### Finding the biaxial strain in the (0001) plane that gives B2PN (R3m) a chosen volume per atom

The biaxial strain in the (0001) plane is varied until the volume per atom of B2PN (R3m), calculated with LDA in GPAW, lies within 0.03 Å³ of 8.36 Å³. The choice is limited to -2, -1, 0, +1 and +2 %, since runs are possible only there.

The search starts at +2 %, which gives 8.82 Å³. The value so far is too high. Since stretching a crystal usually gives it more volume, the next setting is 0 %, which gives 8.52 Å³. Through the last two results, a straight line meets the target at about −1.1 %, so the next run is at −1 %. It gives 8.38 Å³. The result is within the tolerance, and no further run is needed.

The following table gives every run in the sequence in which it was carried out.

```
strain (%),volume per atom (Å³)
2,8.82
0,8.52
-1,8.38
```